Search among 12 crystals that contain oxygen for an elastic constant C13 of 29.62 GPa, tolerance 4.00 GPa. Each candidate run separately with vdW-DF-cx in SIESTA 5.4.2.

Earlier calculations give the mean nearest-neighbour distance of each candidate. They are listed below.

\begin{tabular}{lrr}
\hline
candidate & structure & mean nearest-neighbour distance (Å) \\
\hline
TiO2 & rutile & 1.9511 \\
ZnSnO2 & P4mm & 2.0794 \\
GePbO2 & P4/nmm & 2.1990 \\
Cu3AgO2 & R-3m & 1.8924 \\
CuScO2 & R-3m & 1.9084 \\
Pb4Bi2O & I4/mmm & 2.7675 \\
HfO2 & P4\_2/nmc & 2.0659 \\
LiNbO3 & R3c & 1.9279 \\
KLaSn2O6 & P4/mmm & 2.2100 \\
Ba2CuO2F & R-3m & 2.2413 \\
GePbO2 & P4mm & 2.1676 \\
GeSnO2 & P4mm & 2.1543 \\
\hline
\end{tabular}

We pick using a trend seen before in crystals that contain oxygen. Those with a larger mean nearest-neighbour distance mostly have a lower elastic constant C13. The trend is not assumed beyond crystals that contain oxygen. Began with Cu3AgO2, which gives 94.24 GPa. Too high. Next comes KLaSn2O6, whose mean nearest-neighbour distance is larger at 2.2100 Å. Its result is 83.03 GPa. Over target, so larger mean nearest-neighbour distance next. Candidate Ba2CuO2F, mean nearest-neighbour distance 2.2413 Å. Result: 37.90 GPa. The value is too high. With a larger mean nearest-neighbour distance of 2.7675 Å, Pb4Bi2O is next and gives 27.67 GPa. This crystal is the one we wanted. Search done after four runs.